For Ni2SbAs (P-6m2), the question was which pressure would bring the maximum zone-centre phonon frequency without LO shift to 304.2 cm⁻¹, within 2.0 cm⁻¹. Runs with PBE in VASP were made to settle it. Calculations were limited to the settings 0, 2, 4 and 8 GPa.

We began at 0 GPa and obtained 269.4 cm⁻¹. With the first run at the end of the available range and its result too low, every remaining candidate lay on one side. We took 4 GPa next and obtained 287.5 cm⁻¹.

Drawing a straight line through the last two results, we estimated the target at about 7.7 GPa. We ran at 8 GPa, the nearest available setting, and obtained 303.3 cm⁻¹. The result was close enough to 304.2 cm⁻¹, within the tolerance, and the search stopped here.